## A beginner's guide to choosing among crystals with the Heusler structure by Fermi velocity

We want to find, among 11 crystals with the Heusler structure, a crystal with a Fermi velocity of 4.147 ×10⁵ m/s, allowing 0.100 ×10⁵ m/s either way. The Fermi velocity is calculated for one candidate after another with PBEsol in GPAW. Here is the volume per atom for each candidate, as found in earlier calculations.

\begin{tabular}{lr}
\hline
candidate & volume per atom (Å³) \\
\hline
LiTa2Mo & 16.0 \\
Fe2ReSi & 11.7 \\
Ag2PdSn & 17.3 \\
ScRuGe2 & 15.5 \\
AgPd2Ru & 15.1 \\
GaFe2Ir & 12.7 \\
NiRh2Sn & 14.3 \\
VAlOs2 & 13.4 \\
TiFe2Sn & 13.3 \\
CrRu2Si & 12.6 \\
FeCoPt2 & 13.4 \\
\hline
\end{tabular}

Among crystals with the Heusler structure, earlier results show that the Fermi velocity is mostly higher when the volume per atom is larger. This guides our choice of candidate.

The first candidate is TiFe2Sn, and its Fermi velocity comes out as 1.546 ×10⁵ m/s.

To bring the value up toward the target, we try ScRuGe2, with a larger volume per atom of 15.5 Å³. The result is 4.217 ×10⁵ m/s.

We are now close enough to the target of 4.147 ×10⁵ m/s, and this crystal is the one we wanted.